The task is to find the strain along [1-100] under uniaxial stress at which SiO2 (P6_222) has a volume per atom of 13.170 Å³, within 0.010 Å³, using Vashishta calculations in LAMMPS. The calculations can only be run at a fixed set of settings: -3.6, -2.4, -1.2 and 0 %.

Starting at -1.2 %, the calculation gives 13.244 Å³.

It is well established that stretching a crystal usually gives it more volume. Given that the current value is too high, -3.6 % is the natural next choice, and it yields 13.092 Å³.

A linear estimate puts the target at about -2.4 %. With -2.4 % as the closest available setting, the calculation returns 13.168 Å³.

With that, the target of 13.170 Å³ is met within the tolerance after three runs.

Here are all of those runs side by side, in the order in which they were carried out.

| strain (%) | volume per atom (Å³) |
|---|---|
| -1.2 | 13.244 |
| -3.6 | 13.092 |
| -2.4 | 13.168 |